The hunt through crystals that contain cadmium for a given minimum direct gap

The search covers 11 crystals that contain cadmium, looking for one with a minimum direct gap of 1.111 eV, within 0.090 eV. Each candidate is calculated separately with rSCAN in VASP 6.6.1. All geometries had first been relaxed with LDA, a different method from the one used here. The following table lists the known mean atomic mass of each candidate.

```
candidate         mean atomic mass (u)
Cd2HgF6 (Immm)                      60
BeCdTeSe (Pmm2)                     82
Sr2CdWO6 (I4/m)                     57
ZnCdTeSe (Pmm2)                     96
CdPbS2 (R3m)                        96
MgZn3CdS5 (R3m)                     49
Cd2HgCl6 (Immm)                     71
CdPbTe2 (R3m)                      144
Li6CdCl8 (Fm-3m)                    29
CdHgTeSe (Pmm2)                    130
CdPbSe2 (R3m)                      119
```

Within crystals that contain cadmium, earlier results link a higher mean atomic mass to a smaller minimum direct gap in most cases. That link steers the choice.

We begin with MgZn3CdS5. Its minimum direct gap comes out as 2.345 eV. The value is above the target, so the next choice is BeCdTeSe, with a higher mean atomic mass of 82 u, and it gives 1.560 eV. The result is too high. Aiming lower, we pick a candidate with a higher mean atomic mass, namely ZnCdTeSe with 96 u, and obtain 1.133 eV. This crystal meets the target, and the search stops here.